Which of 11 crystals that contain fluorine has a volume per atom of 19.8 Å³, within 0.2 Å³? I calculate the volume per atom with PET-OMat-S in UPET, one candidate at a time. Below, each candidate is listed with its mean atomic mass, which I already have.

```json
[
  {"candidate": "CdSnF6 (R-3)", "mean atomic mass (u)": 43.14},
  {"candidate": "SrF2 (Pnma)", "mean atomic mass (u)": 41.87},
  {"candidate": "K2MgCrF6 (I4/mmm)", "mean atomic mass (u)": 26.85},
  {"candidate": "VF2 (rutile)", "mean atomic mass (u)": 29.65},
  {"candidate": "MgCdF4 (Cmmm)", "mean atomic mass (u)": 35.45},
  {"candidate": "SnClF (P4/nmm)", "mean atomic mass (u)": 57.72},
  {"candidate": "CsCdF3 (cubic perovskite)", "mean atomic mass (u)": 60.46},
  {"candidate": "AlGaFeF9 (P3m1)", "mean atomic mass (u)": 26.96},
  {"candidate": "CaCdF4 (R-3m)", "mean atomic mass (u)": 38.08},
  {"candidate": "MgZrF6 (Fm-3m)", "mean atomic mass (u)": 28.69},
  {"candidate": "YSF (R-3m)", "mean atomic mass (u)": 46.65}
]
```

Among crystals that contain fluorine, a higher mean atomic mass has mostly gone with a larger volume per atom in earlier results, and this guides my choice.

1. My first run is for SrF2, and the result is 15.4 Å³.
2. Below the target. A crystal with a higher mean atomic mass comes next, SnClF with 57.72 u, giving 20.3 Å³.
3. The result is above the target. Next is YSF, with a lower mean atomic mass of 46.65 u, which gives 19.8 Å³.

This is the crystal I was looking for, so the search ends here.